**The shear strain between [110] and [001] needed for a given band gap of GaAs (zinc blende)**

For GaAs (zinc blende), the task is to find the shear strain between [110] and [001] at which the band gap comes to 0.341 eV, give or take 0.010 eV. The runs were done with PBEsol in VASP. Keep in mind that we can only run the calculations at 0, +1.5, +3 and +4.5 %, so the answer has to be one of those settings.

At 0 %, the starting point, the result is 0.428 eV. Starting at an extreme setting has a useful consequence here: the value was too high, so every remaining candidate lies on the same side. The next run used +1.5 % and returned 0.369 eV. That step went the right way but not far enough, so the next run is at +4.5 %, further on. It gives 0.248 eV. Between +1.5 % and +4.5 % lies the target, and +3 % lies between them as well. At +3 % the value is 0.308 eV. Between +1.5 % and +3 % there is no setting left to try, and neither result is within the tolerance of the target. The target, 0.341 eV, lies between them. The nearest result is that of +1.5 %, 0.369 eV, and a linear interpolation puts the crossing at about +2.2 %.